Given 12 crystals of space group P4/mmm, we look for one whose formation energy equals −1.29 eV/atom within 0.10 eV/atom, calculating candidates one by one with PBE in VASP.

Earlier calculations give the following values of mean nearest-neighbour distance for the candidates.

| candidate | mean nearest-neighbour distance (Å) |
|---|---|
| NaScFe2O4 | 2.0420 |
| PrMn2Ge2C | 2.2761 |
| Ba3Zr2TaO9 | 2.2567 |
| Ca2TiCrO6 | 2.0637 |
| CaCdSn2 | 3.3109 |
| Cs2HgPbF6 | 2.5376 |
| Al5AgWMo | 2.7405 |
| CsTi2InO6 | 2.1085 |
| YSc2InN4 | 2.2942 |
| La3ScAl2O9 | 2.0766 |
| ZrNbC2 | 2.2855 |
| MnAl2Fe | 2.5259 |

In earlier results for crystals of space group P4/mmm, crystals with a larger mean nearest-neighbour distance mostly have a higher formation energy. This rule, which applies to crystals of space group P4/mmm, directs the search.

A first calculation, for Ca2TiCrO6, yields a formation energy of −2.73 eV/atom. The result falls short of the target. We therefore choose MnAl2Fe, whose mean nearest-neighbour distance is larger (2.5259 Å), and obtain −0.28 eV/atom. The line through the two most recent results reaches the target near a mean nearest-neighbour distance of 2.3354 Å. We take YSc2InN4 (2.2942 Å) and obtain −1.24 eV/atom. Since this agrees with the target −1.29 eV/atom, the crystal sought has been found.